### Searching among crystals that contain zinc for a target Fermi velocity

The question in this section is which of 10 crystals that contain zinc has a Fermi velocity of 7.938 ×10⁵ m/s, to within 0.060 ×10⁵ m/s. The Fermi velocity was calculated one candidate at a time with LDA in GPAW 26.7.0. The geometries come from an earlier relaxation with PBEsol. Below is a table of the candidates with their mean atomic mass, which is already known.

| candidate | mean atomic mass (u) |
|---|---|
| MnZnTe2 (P-6m2) | 93.9 |
| LaMnZn2 (P4/mmm) | 81.2 |
| ScVZn2 (P4/mmm) | 56.7 |
| ZnSe (NiAs type) | 72.2 |
| BaHfZn2 (P4/mmm) | 111.6 |
| Zr2Zn (I4/mmm) | 82.6 |
| MnZn2 (P4/mmm) | 61.9 |
| ZnAgPt2 (Pmmm) | 140.9 |
| TiZn3 (Cu3Au type) | 61.0 |
| MnZnSe2 (P-6m2) | 69.6 |

Previous results indicate that, for crystals that contain zinc, those with a higher mean atomic mass tend to have a higher Fermi velocity as well. I used this to select the candidates.

The first candidate is TiZn3, and its Fermi velocity comes out as 3.562 ×10⁵ m/s. As this is too low, a crystal with a higher mean atomic mass was needed, and ZnAgPt2, at 140.9 u, gives 7.971 ×10⁵ m/s. This is close enough to 7.938 ×10⁵ m/s to meet the tolerance, so this crystal is the one that was wanted.